# Selecting one of the crystals that contain molybdenum by its volume per atom

This experiment searches 12 crystals that contain molybdenum for a volume per atom of 16.99 Å³, allowing 0.40 Å³ either way. Each candidate is calculated separately with PBE, using the unnamed plane-wave code.

The table gives the known mean atomic mass of all candidates.

| candidate | mean atomic mass (u) |
|---|---|
| Mo4N (P-43m) | 79.56 |
| ZrMo2C2 (P4/mmm) | 61.43 |
| BeMo (rock salt) | 52.48 |
| Cu4Mo (P6/mmm) | 70.03 |
| Mo4C3 (P-62m) | 59.98 |
| CuMoH6 (Pm-3m) | 20.69 |
| Mo3Te (Cu3Au type) | 103.86 |
| HfMoTe5 (P3m1) | 130.35 |
| Os2Mo (Immm) | 158.80 |
| Mo2H5 (F-43m) | 28.13 |
| MoSi2 (P1) | 50.71 |
| MoH3 (P6/mmm) | 24.74 |

Earlier results for crystals that contain molybdenum show that those with a higher mean atomic mass mostly have a larger volume per atom. This guides the choice of the next candidate. Mo4N is calculated first, and its volume per atom is 14.92 Å³. Since the value is too low, the next crystal should have a higher mean atomic mass. The choice is Mo3Te, at 103.86 u, and it yields 17.04 Å³. That is within the tolerance, so this is the crystal the search was meant to find.